Looking for the pressure that puts the lattice parameter a of Sn6O (P-31m) at 5.8811 Å to within 0.0100 Å, using PBEsol calculations in VASP. The available settings are limited to 0, 2, 4 and 8 GPa, and the answer must be sought among these.

We started at 0 GPa and got 5.9811 Å.

The value so far is too high. Since pressure usually shortens the lattice parameters, the next run uses 2 GPa, which gives 5.9146 Å.

Still not there, though the direction is right. At 4 GPa we get 5.8579 Å.

The target of 5.8811 Å falls between the results for 2 GPa and 4 GPa, two neighbouring settings, but neither is within the tolerance. The closest is 4 GPa, at 5.8579 Å. A straight line between the two results reaches 5.8811 Å at about 3.2 GPa.

All runs so far, in the order we ran them:

\begin{tabular}{lr}
\hline
pressure (GPa) & a (Å) \\
\hline
0 & 5.9811 \\
2 & 5.9146 \\
4 & 5.8579 \\
\hline
\end{tabular}